Sought is the one among 12 crystals of space group Imm2 whose minimum direct gap equals 1.84 eV within 0.04 eV. Each candidate is calculated in turn with SCAN using VASP 6.6.1. All calculations use structures relaxed beforehand with r2SCAN. The mean atomic mass, already known, is listed for each candidate below.

```
candidate	mean atomic mass (u)
Al2BAsP2	34
Al2InSb3	89
GaInCu2O4	47
Cd3SeS2	80
B3P2N	18
Al5AsP4	33
P3N5	20
Zn2CdSe3	80
ZnCdHgSe3	103
AlGaCu2O4	36
ScGaCu2O4	38
YSc3InN5	41
```

For crystals of space group Imm2, earlier results point to a trend: a higher mean atomic mass mostly comes with a smaller minimum direct gap. The choice of candidates follows it.

1. Starting with Zn2CdSe3, the calculation gives 1.35 eV.
2. Since the result is too low, the next candidate has a lower mean atomic mass. YSc3InN5, with 41 u, gives 1.26 eV.
3. With YSc3InN5, the result moved away from the target, so factors other than the mean atomic mass play a part. The search goes on. For P3N5, chosen for its lower mean atomic mass of 20 u after a result that was too low, the calculation gives 3.90 eV.
4. The last two results, joined by a straight line, point to a mean atomic mass of about 36 u. Taking AlGaCu2O4 (36 u), the closest remaining, gives 1.81 eV.

Since the result falls within the tolerance of the target, this crystal is the answer and the search ends.